Selecting crystals that contain aluminium by density

Which of 8 crystals that contain aluminium has a density of 3.55 g/cm³, within 0.10 g/cm³? The density is calculated with PBEsol in VASP, one candidate at a time.

The candidates and their mean atomic masses, known in advance:

```
candidate,mean atomic mass (u)
TiAl10W (P312),41.79
NdAl4Co (Pmma),51.85
Al4Sb3P (Pmm2),63.02
AlAuSe2 (R3m),95.47
AlSbP2I2 (P2/m),77.42
Sc2AlGa4InAs8 (Pm),69.37
ScAl2InS6 (R3),40.61
AlInBi2 (R3m),139.94
```

In earlier results for crystals that contain aluminium, those whose mean atomic mass is higher mostly have a higher density. The selection follows this rule, restricted to crystals that contain aluminium.

The search begins with AlInBi2, whose density comes out at 6.66 g/cm³.

This is too high, so a crystal with a lower mean atomic mass is next: TiAl10W, with 41.79 u. It gives 4.47 g/cm³.

The result exceeds the target. Next is ScAl2InS6, whose mean atomic mass is lower at 40.61 u, and it gives 3.53 g/cm³.

The search stops here, since this crystal meets the target. Total: three runs.